Elastic constant C12 of crystals that contain antimony: selection of a candidate

Among 15 crystals that contain antimony, one with an elastic constant C12 of 37.4 GPa within 2.0 GPa is sought. Each candidate is calculated separately using PBE in the unnamed plane-wave code.

From earlier calculations, the volume per atom of each candidate is known. The values are given in the following table.

```json
[
  {"candidate": "Al4In4Sb3AsP4", "structure": "R3m", "volume per atom (Å³)": 27.336},
  {"candidate": "KSbO3", "structure": "R-3", "volume per atom (Å³)": 16.117},
  {"candidate": "KBa4Sb3O", "structure": "I4/mcm", "volume per atom (Å³)": 37.097},
  {"candidate": "LaAgBiSb", "structure": "P4/nmm", "volume per atom (Å³)": 27.916},
  {"candidate": "YNiSb", "structure": "half-Heusler", "volume per atom (Å³)": 21.471},
  {"candidate": "Al4SbAs2P", "structure": "P-42m", "volume per atom (Å³)": 24.338},
  {"candidate": "GaInSb2", "structure": "P-4m2", "volume per atom (Å³)": 33.194},
  {"candidate": "LaZnSbS", "structure": "P4/nmm", "volume per atom (Å³)": 25.680},
  {"candidate": "Sr2SnSbP2", "structure": "P4mm", "volume per atom (Å³)": 29.102},
  {"candidate": "Al3GaIn2Sb6", "structure": "P3m1", "volume per atom (Å³)": 32.165},
  {"candidate": "V2MnCoSb2", "structure": "R3m", "volume per atom (Å³)": 16.407},
  {"candidate": "GaIn2SbAs2", "structure": "P-3m1", "volume per atom (Å³)": 24.033},
  {"candidate": "InBSb2", "structure": "P-4m2", "volume per atom (Å³)": 26.467},
  {"candidate": "BSbP2", "structure": "P3m1", "volume per atom (Å³)": 20.182},
  {"candidate": "MgGa2Sb2", "structure": "R-3m", "volume per atom (Å³)": 26.947}
]
```

For crystals that contain antimony, earlier results indicate that the elastic constant C12 is mostly lower when the volume per atom is larger. This rule guided the next choice.

Starting with YNiSb, the calculated elastic constant C12 is 43.5 GPa. Too high a value calls for a larger volume per atom. The next candidate, GaIn2SbAs2 with 24.033 Å³, gives 45.0 GPa. The rule of thumb fails for GaIn2SbAs2, whose result is further from the target. So the volume per atom is not the only relevant quantity. Because the result is too high, LaZnSbS is calculated next, as its volume per atom of 25.680 Å³ is larger. It gives 41.0 GPa. A straight line through the last two results puts the target at a volume per atom of about 27.162 Å³. Of the crystals left, Al4In4Sb3AsP4 comes nearest, at 27.336 Å³, and gives 35.2 GPa. A straight line through the last two results puts the target at a volume per atom of about 26.708 Å³. Of the candidates left, MgGa2Sb2 comes nearest, with 26.947 Å³, and it gives 27.9 GPa. Contrary to the rule of thumb, MgGa2Sb2 gives a value further from the target, so volume per atom is not the only factor. Since the value is too low, the next candidate should have a smaller volume per atom. InBSb2 (26.467 Å³) is chosen and gives 38.6 GPa. With this result the search is complete: this crystal is the one required.